A crystal with the wanted mean nearest-neighbour distance among crystals of space group P2_1/m

This report tracks a search among 12 crystals of space group P2_1/m for a mean nearest-neighbour distance of 2.524 Å within 0.030 Å, using rev-vdW-DF2 in VASP, one candidate per run.

For guidance, the table gives the mean atomic mass of every candidate, already known.

```
candidate  mean atomic mass (u)
Ge4TeSe3                   81.9
ZrTe3                     118.5
Sn2PbO3                    82.1
P4S5                       31.6
SbAsS2I2                   85.8
ZrSe3                      82.0
GeSnSe2                    87.3
GeSnO2                     55.8
GeSnS2                     63.9
PtSeS                     102.0
Si4Sb3Br3                  71.7
GeSnTe2                   111.6
```

The choice is guided by earlier results for crystals of space group P2_1/m: there, a higher mean atomic mass mostly means a larger mean nearest-neighbour distance.

1. The first candidate is GeSnTe2, with a mean nearest-neighbour distance of 2.974 Å.
2. This is too high, so next is a crystal with a lower mean atomic mass: Si4Sb3Br3, with 71.7 u. It gives 2.504 Å.

With the target, 2.524 Å, met, this is the crystal sought. The search ends after two runs.